## Selecting, from films that contain aluminium, a crystal of given electron affinity

Which of 12 films that contain aluminium has an electron affinity of 4.320 eV, within a tolerance of 0.090 eV? To answer this, the electron affinity of individual candidates is calculated in turn with r2SCAN+D3(BJ) in VASP. The crystal structures used in these calculations had previously been relaxed with PBEsol. Earlier calculations provide the band gap for every candidate. These values are collected below.

```
candidate        crystal structure                     film  band gap (eV)
Al7Sb2As5(110)                   –  14 Å, Sb at the surface           0.53
Al4C3(11-20)                  R-3m                    5.0 Å           0.47
Al2BAs2P(010)                    –   11 Å, P at the surface           0.93
Al2InSbAs2(010)               Imm2                    8.5 Å           0.79
AlP(110)               zinc blende                    7.7 Å           1.73
Al2InAsP2(100)                Imm2                    8.0 Å           1.61
Al3GaO6(0001)                    –   9 Å, Ga at the surface           4.61
Al2Ga2InP5(100)              I-4m2                    3.9 Å           1.98
Al2O3(0001)                      –   9 Å, Al at the surface           5.69
Al2SbP(11-20)                 P3m1                    8.2 Å           1.49
AlN(10-10)                wurtzite                   10.8 Å           3.13
Al2GaSb2As(100)               Imm2                    8.5 Å           1.08
```

Earlier results for films that contain aluminium show that those with a larger band gap mostly have a smaller electron affinity. This tendency guides the choice of candidates here.

For AlN(10-10), the first crystal considered, the electron affinity comes out as 2.736 eV.

To raise the result, a candidate with a smaller band gap is selected, namely Al4C3(11-20) (0.47 eV). It yields 4.305 eV.

The deviation from the target lies within the tolerance. This crystal is accordingly the one sought, found after two runs.